## Finding the biaxial strain in the (001) plane that gives C (diamond) a chosen minimum direct gap

The goal is a minimum direct gap of 5.99 eV for C (diamond), with a tolerance of 0.01 eV. We vary the biaxial strain in the (001) plane and calculate each case with GFN1-xTB in tblite 0.8.0. The choice is restricted. Runs are possible at -1.5, -1, -0.5 and 0 %, and not at values in between.

At 0 %, the starting point, the value comes out as 6.04 eV.

The first setting tried was the outermost one available. The value it produced was too high. Only one direction is left open. The next run uses −1 % and returns 5.93 eV.

The last two runs define a straight line. It meets the target at about −0.45 %, so we take the nearest setting, −0.5 %. The result is 5.98 eV.

This meets the target of 5.99 eV within the tolerance. The search took three runs.